Screening crystals of three elements by effective electron mass

For 10 crystals of three elements, AM05 calculations in VASP determine the effective electron mass one crystal at a time until one matches 0.22 mₑ within 0.01 mₑ. The following table lists the band gap for each candidate, taken from earlier calculations.

| candidate | structure | band gap (eV) |
|---|---|---|
| BaClF | P4/nmm | 5.41 |
| Zn3Te2S | C222 | 1.10 |
| MgZnSe2 | Fd-3m | 0.35 |
| SrZrO3 | cubic perovskite | 3.29 |
| Si10GeSn | Cm | 0.38 |
| Sr2SiO4 | I4/mmm | 4.21 |
| ZnGa2S4 | I-4 | 2.42 |
| Be4Se3O | P-43m | 1.51 |
| Sc3GaN4 | P-43m | 1.99 |
| GeC3O8 | C2 | 3.88 |

The search draws on a trend from earlier results: crystals of three elements with a larger band gap mostly have a larger effective electron mass.

Be4Se3O comes first and gives an effective electron mass of 0.38 mₑ. Too high, so we choose MgZnSe2, whose band gap is smaller at 0.35 eV. Its result is 0.22 mₑ. That matches the target of 0.22 mₑ within the tolerance, and the search ends after two runs.